A screen of crystals that contain tungsten for a chosen longitudinal speed of sound

To find a crystal among 12 crystals that contain tungsten with a longitudinal speed of sound of 5.18 km/s to within 0.09 km/s, sequential SevenNet-0 calculations were carried out in SevenNet. The mean nearest-neighbour distance of each candidate, known from earlier calculations, is listed below.

| candidate | mean nearest-neighbour distance (Å) |
|---|---|
| ZrHfCr2W2 (Imm2) | 2.7406 |
| TiTaW2 (P4mm) | 2.7450 |
| VWN2 (P-3m1) | 2.1175 |
| ZrNbW2C4 (C2/m) | 2.1967 |
| ZrHfW3Mo (R3m) | 2.8503 |
| HfWN (P3m1) | 2.2153 |
| Hf2NbWC4 (C2/m) | 2.2396 |
| HfVW2N2 (P4mm) | 2.1144 |
| Co3W3Si2Ge (P-62m) | 2.3852 |
| W3Mo2C5 (P-6m2) | 2.1963 |
| TaW2N3 (P-6m2) | 2.2016 |
| Ta3Cr2WC6 (P3) | 2.0222 |

Previous results on crystals that contain tungsten showed the mean nearest-neighbour distance and the longitudinal speed of sound mostly moving in opposite directions, those with a larger mean nearest-neighbour distance having a lower longitudinal speed of sound. This guided the search.

The calculation for ZrNbW2C4, the first candidate, yielded 6.09 km/s. This result was too high, so a crystal with a larger mean nearest-neighbour distance was taken next: Co3W3Si2Ge, with 2.3852 Å, gave 4.95 km/s. Drawing a straight line through the last two results gave an estimated mean nearest-neighbour distance of about 2.3472 Å. The closest remaining candidate was Hf2NbWC4, with 2.2396 Å, which gave 6.00 km/s. The interval from 2.2396 Å to 2.3852 Å in mean nearest-neighbour distance was indicated by the results and the search rule as the location of the wanted crystal. No untried candidate lay within it, so the search was closed. The closest computed value was that of Co3W3Si2Ge, 4.95 km/s.